Among 11 crystals that contain magnesium, a crystal is sought whose mean nearest-neighbour distance is 2.4669 Å, within 0.0300 Å. Each candidate is calculated in turn with PBEsol, using VASP.

Known values of the mean atomic mass for the candidates are as follows.

```json
[
  {"candidate": "MgCd3S4", "structure": "Cmmm", "mean atomic mass (u)": 61.2},
  {"candidate": "BaMgSn2O6", "structure": "P4/mmm", "mean atomic mass (u)": 49.5},
  {"candidate": "MgHgGeSnO6", "structure": "R3", "mean atomic mass (u)": 51.2},
  {"candidate": "MgSiO3", "structure": "R32", "mean atomic mass (u)": 20.1},
  {"candidate": "MgSnS2", "structure": "Pmm2", "mean atomic mass (u)": 51.8},
  {"candidate": "Mg2AgBiO4", "structure": "Pmc2_1", "mean atomic mass (u)": 53.7},
  {"candidate": "MgZn4Se2S3", "structure": "R3m", "mean atomic mass (u)": 54.0},
  {"candidate": "Mg3Be2O5", "structure": "Imm2", "mean atomic mass (u)": 17.1},
  {"candidate": "Mg2SiSnN4", "structure": "Aem2", "mean atomic mass (u)": 31.4},
  {"candidate": "CaMg4Sc", "structure": "P-6m2", "mean atomic mass (u)": 30.4},
  {"candidate": "MgCo3O4", "structure": "Pm", "mean atomic mass (u)": 33.1}
]
```

Earlier results for crystals that contain magnesium show that those with a higher mean atomic mass mostly have a larger mean nearest-neighbour distance. This guides the choice of candidates.

1. The search begins with Mg2SiSnN4. Its mean nearest-neighbour distance is calculated as 1.8644 Å.
2. The result falls short of the target, so the search turns to a higher mean atomic mass. With MgZn4Se2S3, whose mean atomic mass is 54.0 u, the value is 2.3551 Å.
3. Drawing a straight line through the two latest results gives a mean atomic mass of about 59.1 u. MgCd3S4, with 61.2 u, is closest among those left and yields 2.6599 Å.

The search ends here without a match. On the results so far and the rule guiding the search, the sought crystal should have a mean atomic mass between 54.0 u and 61.2 u, but none of the untried candidates falls in that range. The nearest result was that of MgZn4Se2S3, at 2.3551 Å.